Calculations with PBEsol in the unnamed code were used to find the biaxial strain in the (001) plane that brought the Drude plasma energy of CdNi3N (Pm-3m) to 3.365 eV, within 0.005 eV. We could run the calculations at 0, +1, +2 and +3 %, and at no other settings.

Started at 0 %. Result: 3.378 eV.
The first run had used a setting at one end of the range, and its result was too high. Only settings on one side were left, so +2 % came next. It gave 3.330 eV.
The last two results, joined by a straight line, put the target near +0.5 %. The next run was at +1 %, the closest available, and gave 3.365 eV.
That met the target within the tolerance. The search was closed after three runs.